## Search for the strain along [100] under uniaxial stress that gives NaCd (Pmmn) a target uniaxial stress

At which strain along [100] under uniaxial stress does NaCd (Pmmn) have a uniaxial stress of −0.9 GPa? A deviation of up to 0.1 GPa is accepted. The search uses PBEsol calculations run in VASP. The set of accessible settings is limited to -2.4, -1.2, +1.2 and +2.4 %.

The first setting is +2.4 %. It yields 0.8 GPa.

The last result was too high. It follows from physics that more stretching needs more tensile stress. The search accordingly proceeds to +1.2 %. The run gives 0.5 GPa.

The last step went the right way but not far enough. The next run is at −2.4 %, further on. It gives −0.9 GPa.

The target of −0.9 GPa is met within the tolerance. The search stops here.

All runs from this protocol are collected in the following table. They appear in the order of execution.

| strain (%) | uniaxial stress (GPa) |
|---|---|
| 2.4 | 0.8 |
| 1.2 | 0.5 |
| −2.4 | −0.9 |